### A search among crystals with the rock-salt structure for a prescribed mean nearest-neighbour distance

Which of 13 crystals with the rock-salt structure has a mean nearest-neighbour distance of 2.425 Å, within 0.050 Å? The candidates are calculated one by one with MACE-MPA-0 in MACE. The table below lists the candidates together with their mean atomic masses, which are already known.

| candidate | mean atomic mass (u) |
|---|---|
| LaTe | 133 |
| EuTe | 140 |
| NiO | 37 |
| YSb | 105 |
| AgTe | 118 |
| ZnSe | 72 |
| HfC | 95 |
| MoP | 63 |
| SnC | 65 |
| ScSb | 83 |
| LiC | 9 |
| BP | 21 |
| LaSb | 130 |

In earlier results for crystals with the rock-salt structure, the mean atomic mass and the mean nearest-neighbour distance mostly rise together: a higher mean atomic mass goes with a larger mean nearest-neighbour distance. This is used to select candidates. The search begins with YSb, which gives 3.110 Å. Since the value is too high, a candidate with a lower mean atomic mass follows, namely NiO with 37 u. The calculation gives 2.125 Å. A straight line through the last two results puts the target at a mean atomic mass of about 58 u. Of those left, MoP comes nearest (63 u), and it gives 2.457 Å. This crystal is the one looked for, and no further candidates need to be examined.